For MgZnO2 (Cm), the question is which strain along [001] under uniaxial stress brings the minimum direct gap to 1.944 eV within 0.006 eV. Calculations with PW91 in SIESTA 5.4.2 were used to find out. Before these calculations, the structures were relaxed using a different method, PBE. For this part of the report, the only settings that could be modelled were 0, +1.5, +3 and +4.5 %.

At +4.5 %, the first calculation gives 1.863 eV. The first run used the setting at one end of the available range, and the value it gave was too low. This meant that only the settings on one side of it were left to try, so the next run used +3 %, which gave 1.905 eV. The last two runs, joined by a straight line, point to about +1.6 %. At +1.5 %, the closest setting to that, the value is 1.942 eV. As this falls within the tolerance, no further runs were needed.